**Screening crystals of three elements by minimum direct gap**

The task is to find which of 13 crystals of three elements has a minimum direct gap of 2.216 eV, to within 0.200 eV. Calculations with r2SCAN in VASP give the minimum direct gap of one candidate at a time.

For each candidate, earlier calculations already provide the formation energy. The following table summarises these values.

```
candidate          formation energy (eV/atom)
B2PN (Pmn2_1)                           -0.39
Pb2TeSe (Pm)                            -0.58
MgIn2O4 (spinel)                        -2.17
Tl2SnF6 (Fm-3m)                         -2.43
NaNO3 (R3m)                             -0.98
MoTeO6 (P4/mbm)                         -1.48
Rb3VO8 (I-42m)                          -1.45
LiBO2 (P2_1/c)                          -2.59
ScInN2 (P4/mmm)                         -1.03
NbAlO4 (P2_12_12)                       -3.07
Al3Ga2Sb5 (R3m)                         -0.24
K6Br4O (R-3c)                           -1.85
Zr2TiO6 (I4/mmm)                        -3.49
```

Earlier results for crystals of three elements show that those with a higher formation energy mostly have a smaller minimum direct gap, and this guides the choice of the next candidate.

First in line is Rb3VO8, with a calculated minimum direct gap of 1.633 eV.

To raise the result, the next candidate is K6Br4O, whose formation energy of -1.85 eV/atom is lower. It gives 2.184 eV.

This matches the target of 2.216 eV, and the search stops after two runs.